### Candidates among crystals of four elements for a wanted mean nearest-neighbour distance

Here is how I searched 12 crystals of four elements for a mean nearest-neighbour distance of 2.640 Å, within 0.030 Å. The runs used r2SCAN in VASP, one candidate at a time.

These are the known mean atomic masses of the candidates:

```
candidate	mean atomic mass (u)
CdAu2GeTe4 (Amm2)	136.17
LaY2AlO6 (Cmc2_1)	43.97
MnCrCo2Ge2 (P-3m1)	61.68
ZnCd2Br4F2 (I4/mmm)	71.98
NbW2Si4Ge2 (C2/m)	79.80
MgAlGaO4 (Imma)	26.43
CaSn2PbO6 (Fm-3m)	58.07
ZrHfNbN3 (P3m1)	67.44
B3SbAsP (Cm)	43.35
BaLi3GaTe4 (P-43m)	82.03
K2SnPbCl6 (P4/mmm)	61.68
Co2NiRuSi8 (R3m)	41.86
```

I chose by mean atomic mass. In earlier results for crystals of four elements, crystals with a higher mean atomic mass mostly have a larger mean nearest-neighbour distance.

LaY2AlO6 came first, with a result of 2.001 Å. Too low. Next was BaLi3GaTe4, with a higher mean atomic mass of 82.03 u. The result was 2.820 Å. A straight line through the last two results puts the target at a mean atomic mass of about 73.67 u. Of those left, ZnCd2Br4F2 comes nearest, at 71.98 u. It gave 2.335 Å. A straight line through the two latest results hits the target at a mean atomic mass of about 78.30 u. The best match left is NbW2Si4Ge2, at 79.80 u, and it gave 2.625 Å. That matches 2.640 Å within the tolerance. This is the one. It took four runs.